# Screening crystals of space group P-1 by volume per atom

The task is to pick from 15 crystals of space group P-1 the one whose volume per atom is 22.434 Å³, to within 0.500 Å³. Each candidate in turn is calculated with r2SCAN, using the unnamed code. We already have the mean atomic mass for all candidates. The table lists it.

| candidate | mean atomic mass (u) |
|---|---|
| TaNbW2Si8 | 72.2 |
| Sc8Al2GaInN12 | 31.9 |
| ZrTa8Nb | 163.2 |
| TaNbV2Se8 | 84.0 |
| Al2SiO5 | 20.3 |
| Sc2Al4GaInO12 | 28.7 |
| KLi3PbO4 | 36.8 |
| MgSn3O4 | 55.6 |
| ZrSiGeSnO8 | 36.6 |
| Na4CuPdF8 | 29.6 |
| Ba2NaCu2AgO4 | 59.7 |
| Na3Y3Se2S4 | 51.8 |
| MgSi | 26.2 |
| CaZrC4 | 29.9 |
| ZrHfSi4 | 63.7 |

For crystals of space group P-1, earlier results show that a higher mean atomic mass mostly goes with a larger volume per atom. This guides the choice. The first calculation, for Na3Y3Se2S4, gives a volume per atom of 23.640 Å³. This lies above the target. We move to a lower mean atomic mass and pick ZrSiGeSnO8 (36.6 u). It gives 10.354 Å³. The result falls short of the target, so a higher mean atomic mass is needed. KLi3PbO4 has 36.8 u and gives 12.292 Å³. After three runs, no crystal reached the target of 22.434 Å³. The results and the search rule point to a mean atomic mass between 36.8 u and 51.8 u. None of the untried candidates falls there. The closest was Na3Y3Se2S4, with 23.640 Å³.